**Finding a crystal with a chosen effective hole mass among crystals of four elements**

Out of 8 crystals of four elements, the goal is one with an effective hole mass of 0.121 mₑ, within 0.010 mₑ. Candidates are calculated one after another with PBEsol in SIESTA. The crystal structures were relaxed beforehand with rev-vdW-DF2, not with the method used for these values.

The minimum direct gap of every candidate is available from previous calculations, listed below.

```
candidate   structure  minimum direct gap (eV)
TaPb2BiO6        Pmm2                    1.581
AlB3P2N2         Pmm2                    1.235
ScGeSb3Te7       P3m1                    0.401
AlB3As2N2        Pmm2                    0.968
YGeSb3Te7        P3m1                    0.451
LaGe2SbTe5       P3m1                    0.657
Ge4TeSe2S          Pm                    0.712
TaAlPb2O6      P4/mmm                    1.357
```

For crystals of four elements, previous results suggest that the minimum direct gap and the effective hole mass tend to rise together. So a candidate with a larger minimum direct gap is likely to have a larger effective hole mass as well. First up is TaAlPb2O6, with an effective hole mass of 0.472 mₑ. The result is above the target, so I moved to a crystal with a smaller minimum direct gap, namely AlB3As2N2 (0.968 eV). That gives 0.300 mₑ. Fitting a straight line to the last two results gives a minimum direct gap of about 0.563 eV. The remaining candidate closest to that is LaGe2SbTe5 (0.657 eV), and it comes out at 0.235 mₑ. That is too high, so the next candidate should have a smaller minimum direct gap: YGeSb3Te7, with 0.451 eV. It gives 0.122 mₑ. So this crystal is the one, found after four runs.